## The strain along [111] under uniaxial stress at which BeSe (zinc blende) reaches a target isotopically pure lattice thermal conductivity at 300 K

We ask at which strain along [111] under uniaxial stress the isotopically pure lattice thermal conductivity at 300 K of BeSe (zinc blende) reaches 259.43 W/(m K), within 1.00 W/(m K). We answer this with PBEsol calculations in GPAW 26.7.0. Calculations are available only at -1.5, -0.75, 0, +0.75 and +1.5 %.

At 0 %, the first calculation yields 267.81 W/(m K). This value is too high. One run does not show the direction, so we try +1.5 %. It gives 246.23 W/(m K). A linear estimate from the last two runs points to about +0.58 %. We run the closest available setting, +0.75 %. This yields 259.25 W/(m K). The search is complete after three runs, as this result lies within the tolerance.